**Finding the strain along [010] under uniaxial stress that gives Ti2NbSi6 (C222) the wanted volume per atom**

At which strain along [010] under uniaxial stress does the volume per atom of Ti2NbSi6 (C222) reach 13.86 Å³, within 0.01 Å³? I ran PET-OMAD-S calculations in UPET to find out. The settings we could run are -1.5, -0.75, 0, +0.75 and +1.5 %. Nothing in between was computed.

At 0 % the result is 14.01 Å³. Stretching a crystal usually gives it more volume. Given that the value is too high, −0.75 % is the sensible next setting, and it gives 13.93 Å³. A straight line through the last two runs reaches the target at about −1.41 %. The nearest available setting is −1.5 %, which gives 13.86 Å³. That meets the target of 13.86 Å³ within the tolerance. The search is finished.